**Finding the biaxial strain in the (0001) plane that gives CdSe (wurtzite) a wanted volume per atom**

The question is which biaxial strain in the (0001) plane gives CdSe (wurtzite) a volume per atom of 27.372 Å³, to within 0.050 Å³, and it is answered by bond-order calculations in LAMMPS. Here the available settings are -1.6, -0.8, 0, +0.8 and +1.6 %, and results exist for no others.

We begin at −1.6 % and obtain 27.099 Å³. We know that stretching a crystal usually gives it more volume. With the value so far too low, this tells us to continue with 0 %, and that run yields 27.617 Å³. The linear estimate from the last two runs is about −0.76 %, so the next run is at the nearest available setting, −0.8 %. It gives 27.358 Å³. This is within the tolerance, so the search ends here after three runs.